**Finding the right biaxial strain in the (111) plane for a chosen mean nearest-neighbour distance in SiPbO3 (cubic perovskite)**

We look for the biaxial strain in the (111) plane that gives SiPbO3 (cubic perovskite) a mean nearest-neighbour distance of 2.016 Å, within 0.002 Å. Each run is a PBE calculation in Quantum ESPRESSO 7.5. Runs were possible at a fixed set of settings only. These were -1.6, -0.8, 0, +0.8 and +1.6 %.

We start at 0 %. The result is 2.028 Å. It is known that stretching a crystal usually moves its atoms apart. With the value too high, the search turns to −0.8 %. The result there is 2.017 Å. The target is reached, and the search ends after two runs.